At what biaxial strain in the (001) plane does LuYSi2O7 (C2) get a mean nearest-neighbour distance of 1.7523 Å, within 0.0005 Å? Calculations with PBE in VASP answer that. As for the grid, it covers -1.6, -0.8, 0, +0.8 and +1.6 % and nothing in between, since no other settings could be run.

A first run at +1.6 % yields 1.7572 Å. Here the physics helps: stretching a crystal usually moves its atoms apart. With the current value too high, the search moves to +0.8 %, giving 1.7551 Å. Linearly, the last two runs point to about -0.27 %. I used 0 %, the nearest setting, and got 1.7523 Å. That matches 1.7523 Å within tolerance, so the search is done.